The aim was to find which of 13 crystals of two elements has a longitudinal speed of sound of 4.60 km/s, within 0.10 km/s. Candidates were calculated one after another using EAM in LAMMPS.

The table below gives the known mean atomic mass for each candidate.

| candidate | structure | mean atomic mass (u) |
|---|---|---|
| Cu3Pt | Cu3Au type | 96.43 |
| FePd | P-3m1 | 81.13 |
| NiAg9 | P-6m2 | 102.95 |
| CuAu7 | Fm-3m | 180.29 |
| Al3Pb | Cu3Au type | 72.04 |
| Co9Ag | Amm2 | 63.83 |
| Co3Ni5 | P2/m | 58.78 |
| TaCu5 | P6_322 | 83.11 |
| Fe7W | Im-3m | 71.84 |
| Al2Cu | I4/mmm | 39.17 |
| Cu4Pt | R-3m | 89.85 |
| FeMo7 | Im-3m | 90.94 |
| Fe3W | Fm-3m | 87.84 |

Among crystals of two elements, a higher mean atomic mass mostly goes with a lower longitudinal speed of sound, according to earlier results. We use this to guide the search. We started with Co9Ag, which gave 5.27 km/s. The value was too high. The next candidate, FePd, has a higher mean atomic mass of 81.13 u, and it gave 4.58 km/s. It is therefore the crystal that was looked for. The search required two runs.